Locating the biaxial strain in the (001) plane at which Ti6AlNi (Pm-3) attains a prescribed in-plane stress

For Ti6AlNi (Pm-3), the aim is to find the biaxial strain in the (001) plane at which the in-plane stress comes to -1.05 GPa within 0.20 GPa. Calculations with r2SCAN, carried out in the unnamed plane-wave code, settle the matter. The search is confined to the settings -1, -0.5, +0.5 and +1 %, since these are the only ones at which a run can be made.

A first calculation at +1 % yields 2.05 GPa.
It is known that more stretching needs more tensile stress. With the current value too high, this fixes the side on which the search must continue, and the run with +0.5 % returned 1.04 GPa.
On a linear estimate based on the last two runs the target lies at roughly -0.53 %. Of the settings available, -0.5 % comes closest, and there the result is -1.07 GPa.
The result falls within the tolerance of the target, and the search is complete after three runs.